Which of 13 crystals of space group I-42d reaches a minimum direct gap of 8.667 eV within 0.300 eV? I address this with PBE0@PBE calculations in GPAW 26.7.0, one candidate after another. The structures used here had been relaxed beforehand with r2SCAN, a different method.

Below, the candidates are listed with their mean atomic mass, which is already known.

| candidate | mean atomic mass (u) |
|---|---|
| InAlN2 | 42.45 |
| MgGeAs2 | 61.69 |
| BeGeAs2 | 57.87 |
| AgGaS2 | 60.43 |
| CO2 | 14.67 |
| SnO2 | 50.24 |
| LiInS2 | 46.47 |
| LiInSe2 | 69.93 |
| Si2GeC | 35.20 |
| ZnGeP2 | 49.99 |
| GeO2 | 34.88 |
| SiO2 | 20.03 |
| ZnSnP2 | 61.51 |

Earlier results for crystals of space group I-42d show that those with a higher mean atomic mass mostly have a smaller minimum direct gap. I use this trend to guide the choice of the next candidate. For the first candidate, BeGeAs2, the calculation gives 2.300 eV. The value lies below the target, so I select SiO2, with a lower mean atomic mass of 20.03 u. I find 8.493 eV. The value agrees with 8.667 eV within the tolerance, so this crystal is the answer to the search.